We want to know the biaxial strain in its plane for which the band gap of Sn2TeS (single layer) comes to 0.847 eV within 0.010 eV. Calculations with PBEsol, carried out in Quantum ESPRESSO 7.5, will tell us. All calculations start from structures that were relaxed with PBE in a previous step. The calculations in this exercise can only be run at the following settings: 0, +1, +2 and +4 %.

The first calculation, at 0 %, yields 0.557 eV. Run one took an extreme setting and fell short. Settings on one side are all that is left. Trying +1 % gives 0.680 eV. If we draw a straight line through the two most recent results, it meets the target near +2.4 %. We therefore run at +2 %, the closest setting we can use, and get 0.743 eV. Fitting a straight line through the last two runs, we expect the target at about +3.7 %, so the next run is at +4 %, the nearest possible setting. It gives 0.843 eV. That is close enough to the target of 0.847 eV, and the search stops after four runs.